The question is at which pressure the density of states near the Fermi level of Al5BP3N3 (Cm) reaches 0.078 states/eV per atom, within 0.004 states/eV per atom. I answer it with LDA calculations in CP2K 2026.2. I can run the calculations only at the following settings: 0, 3, 6 and 12 GPa.

My first calculation is at 0 GPa, with a result of 0.061 states/eV per atom. The first run, at the extreme end of the available settings, gave a result that was too low, so only the settings on one side of it remain. I continue with 6 GPa, which gives 0.077 states/eV per atom. That meets the target of 0.078 states/eV per atom within the tolerance, and the search ends after two runs.